Using SevenNet with SevenNet-0+D3(BJ), we change the biaxial strain in the (001) plane for Al3GaSbAs2P (Amm2) until its density lies within 0.01 g/cm³ of 3.98 g/cm³. No setting other than 0, +1.2, +2.4 and +3.6 % can be run.

The first run, at 0 %, gives 4.05 g/cm³.

The value so far is too high. Since stretching a crystal usually lowers its density, the next setting is +2.4 %, which gives 3.98 g/cm³. The result is close enough to 3.98 g/cm³, and the search ends here.